### Selecting from crystals that contain tungsten by bulk modulus

Among 10 crystals that contain tungsten, we look for a bulk modulus of 153.0 GPa, give or take 5.0 GPa. The candidates are calculated one after another using PET-OMat-S in UPET.

For each candidate, the formation energy is known from earlier calculations and appears below.

```
candidate,structure,formation energy (eV/atom)
W2MoSi4Ge2,C2/m,-0.23
Ni3PtW,Cm,-0.19
V2ReW,Heusler,-0.24
HfNbWC3,P3m1,-0.48
VCo2WSi2,Pmc2_1,-0.51
ZrHf2W3N6,P-6,-1.08
NbW2Si5Ge,Cm,-0.32
Ti5W3,Im-3m,0.08
TiTaW2,Cmm2,-0.01
TiNiWMoGe8,Pm,-0.09
```

For crystals that contain tungsten, earlier results suggest a simple guide: a higher formation energy usually comes with a lower bulk modulus.

The first candidate is Ni3PtW, with a bulk modulus of 235.0 GPa.

We need to come down, so we try a higher formation energy: Ti5W3 at 0.08 eV/atom, which gives 155.6 GPa.

That meets the target of 153.0 GPa, and this crystal is the one we were after.